We searched for the strain along [001] under uniaxial stress that brings the volume per atom of AlGaO3 (Cm) to 10.049 Å³ within 0.007 Å³, using PBEsol in VASP. We can run at -1.5, 0, +1.5 and +3 % and at no other setting.

The first run, at 0 %, gives 10.000 Å³. The value so far is too low. Since stretching a crystal usually gives it more volume, the next setting is +3 %, which gives 10.078 Å³.

From a straight line through the last two runs, the estimate is +1.9 %. The run at +1.5 %, nearest to it, gives 10.047 Å³. The result is within tolerance, which ends the search after three runs.